## Minimum direct gap of Na3ClO (Pm-3m) as a function of biaxial strain in the (001) plane

We sought the biaxial strain in the (001) plane at which the minimum direct gap of Na3ClO (Pm-3m) reaches 2.83 eV within 0.01 eV, using r2SCAN calculations in the unnamed code. Calculations are available only at the following settings: -2, -1, 0, +1 and +2 %.

At 0 %, the calculation gives 2.74 eV.

As the result lies below the target and a single run does not indicate which way to proceed, we tried -2 %, which gives 2.83 eV. This agrees with the target of 2.83 eV within the tolerance, and the search ends after two runs.